On the pressure required for a given mean nearest-neighbour distance of TiAl (P4/mmm)

At what pressure does the mean nearest-neighbour distance of TiAl (P4/mmm) reach 2.776 Å, to within 0.002 Å? This question is addressed here by calculations with PBEsol in GPAW 26.7.0. The set of settings at which calculations were possible is limited to 0, 1.5, 3 and 6 GPa.

A first run is made at 0 GPa, giving 2.798 Å. Given that the present result is too high, and given that pressure usually brings the atoms closer together, the appropriate next setting is 3 GPa. It gives 2.777 Å. The result is therefore within the tolerance, and the search concludes.